For Au4Pd (C2/m), a volume per atom of 16.9 Å³ is wanted, within 0.1 Å³. The biaxial strain in the (010) plane that gives it is found from EAM calculations in LAMMPS 22 Jul 2025. Runs are possible only at -3, -1.5, 0, +1.5 and +3 %.

The first run is made at 0 %. It gives 16.5 Å³. +1.5 % is chosen next. The reason is that the current value is too low and stretching a crystal usually gives it more volume. The run at +1.5 % gives 16.7 Å³. By a linear estimate, about +3.0 % is needed. This is rounded to +3 %. There, 17.0 Å³ is obtained. With this, the tolerance is met after three runs. No further runs are made.